**Which biaxial strain in the (0001) plane brings ZrTi2 (P6/mmm) to the wanted Fermi velocity?**

At which biaxial strain in the (0001) plane does the Fermi velocity of ZrTi2 (P6/mmm) come to 2.31 ×10⁵ m/s, within 0.01 ×10⁵ m/s? We run r2SCAN calculations in VASP to find out. We restrict the search to 0, +0.5, +1 and +1.5 %, since the setup allows runs at these settings only.

Our first run uses +1 % and returns 2.38 ×10⁵ m/s. Since the value is too high and one point gives no direction, we make a second run at 0 %. It yields 2.51 ×10⁵ m/s. The last two runs define a straight line that meets the target at roughly +1.54 %. We take +1.5 %, the nearest available setting, and obtain 2.31 ×10⁵ m/s. This lies within the tolerance, and the search closes after three runs.